**The band gap across crystals that contain zirconium and the search for a desired value**

There are 10 crystals that contain zirconium to choose from, and the aim is a band gap of 2.3 eV, within 0.1 eV. Each candidate's band gap is computed separately at the PBEsol level in VASP 6.6.1. Previous calculations provide the mean nearest-neighbour distance for all of the candidates. These values are given below.

```json
[
  {"candidate": "CaZrO3", "structure": "I4/mcm", "mean nearest-neighbour distance (Å)": 2.150},
  {"candidate": "KZr2BiO6", "structure": "Amm2", "mean nearest-neighbour distance (Å)": 2.137},
  {"candidate": "ZrHf2SiO8", "structure": "Cmmm", "mean nearest-neighbour distance (Å)": 1.920},
  {"candidate": "CaZrTiPbO6", "structure": "Aem2", "mean nearest-neighbour distance (Å)": 2.022},
  {"candidate": "Zr8SiCN6", "structure": "C2/m", "mean nearest-neighbour distance (Å)": 2.295},
  {"candidate": "ZrVCo6Ge5", "structure": "P-6m2", "mean nearest-neighbour distance (Å)": 2.439},
  {"candidate": "Zr5HfN6O3", "structure": "Cm", "mean nearest-neighbour distance (Å)": 2.121},
  {"candidate": "Zr3TiPd4Sn4", "structure": "P-43m", "mean nearest-neighbour distance (Å)": 2.701},
  {"candidate": "Zr3ZnCu2", "structure": "Fd-3m", "mean nearest-neighbour distance (Å)": 2.682},
  {"candidate": "SrZrTiSnO6", "structure": "F-43m", "mean nearest-neighbour distance (Å)": 2.136}
]
```

Which candidate to try is decided with reference to crystals that contain zirconium, for which earlier work shows that a larger mean nearest-neighbour distance is mostly accompanied by a smaller band gap.

1. We begin with CaZrTiPbO6, which gives 2.6 eV.
2. This is too high, so a crystal with a larger mean nearest-neighbour distance is taken next: SrZrTiSnO6, whose mean nearest-neighbour distance is 2.136 Å. It gives 2.3 eV.

As the value lies within the tolerance of the target, this crystal is the one sought, found after two runs.